### Finding the biaxial strain in the (0001) plane that gives WSe2 (P6_3/mmc) a target density

The aim is to find the biaxial strain in the (0001) plane at which WSe2 (P6_3/mmc) has a density of 9.910 g/cm³ to within 0.050 g/cm³, using PBE+D3(BJ) in VASP. Calculations can only be run at the following settings: -4.5, -3, -1.5 and 0 %.

The run at -4.5 % comes out at 10.251 g/cm³. The current value is too high. As stretching a crystal usually lowers its density, -3 % is the sensible next step, and it gives 9.999 g/cm³. The result moved towards the target without reaching it. Going further, to -1.5 %, gives 9.755 g/cm³. 9.910 g/cm³ falls between the results for -3 % and -1.5 %, two adjacent settings, but neither result is within the tolerance, so no setting qualifies. The best is -3 %, with 9.999 g/cm³. A straight line between them meets the target at roughly -2.5 %.